Calculations with PET-MAD-S 1.6 in UPET are used to find which of 9 crystals of space group C2 that contain lead has a volume per atom of 26.9 Å³. Candidates are taken one by one, and a deviation of up to 0.6 Å³ is accepted. The mean atomic mass is already known for every candidate:

```
candidate   mean atomic mass (u)
Cd2Pb2Sb3P                129.43
SiGePb                    102.64
Ge4PbO9                    45.84
Mg10TlPb                   54.55
Si3Ge5Pb2                  86.18
Hf2Si3PbN8                 54.32
AgAuPb3                   185.29
HfSi3Pb2N8                 56.37
Si2Ge3PbN8                 42.38
```

For crystals of space group C2 that contain lead, earlier results show that the volume per atom is mostly larger where the mean atomic mass is higher. This helps in choosing which candidate to try.

The first calculation, for Ge4PbO9, gives 12.8 Å³.

The value lies below the target, so the next candidate needs a higher mean atomic mass. Cd2Pb2Sb3P, with 129.43 u, gives 33.8 Å³.

A linear estimate through the last two points gives a mean atomic mass of about 101.96 u. The nearest candidate still untried is SiGePb, at 102.64 u, and it gives 27.0 Å³.

That matches the target of 26.9 Å³, so this is the crystal sought. The search stops here.